Task: find, among 13 crystals that contain antimony, a crystal whose maximum zone-centre phonon frequency without LO shift is 450 cm⁻¹ (tolerance 20 cm⁻¹). Method: MACE-MPA-0, program: MACE 0.3.16, one candidate per run. Earlier calculations give the volume per atom for each candidate, as listed below.

```
candidate            volume per atom (Å³)
InSbTe2O2 (Cmmm)                     23.5
RbLi2Sb (Heusler)                    25.0
InNi2Sb (P2_1)                       16.8
Al5InSbN5 (P3m1)                     13.7
GeSnBi2Sb2S8 (P2)                    26.1
LaRu2SbO6 (R3)                       12.6
Y2Sc2AlInSb6 (P2/m)                  27.5
GaAlSb2 (Pmc2_1)                     29.8
Na6SbAsO8 (P23)                      15.1
AlBiSbAs (R3m)                       25.9
AlGa3Sb3As (Amm2)                    28.2
AlGaBSb3 (C222_1)                    25.6
AlGa3Sb2N2 (Cm)                      19.1
```

Within crystals that contain antimony, earlier results show that candidates with a larger volume per atom mostly have a lower maximum zone-centre phonon frequency without LO shift. The next candidate is chosen accordingly.

Na6SbAsO8 is calculated first and gives 748 cm⁻¹. Too high, so a larger volume per atom is chosen: RbLi2Sb, at 25.0 Å³. Result: 222 cm⁻¹. The linear estimate from the last two results is a volume per atom of about 20.7 Å³. The closest remaining candidate is AlGa3Sb2N2, at 19.1 Å³, which gives 451 cm⁻¹. This crystal meets the target 450 cm⁻¹ within the tolerance, so it is the one sought. The search ends after three runs.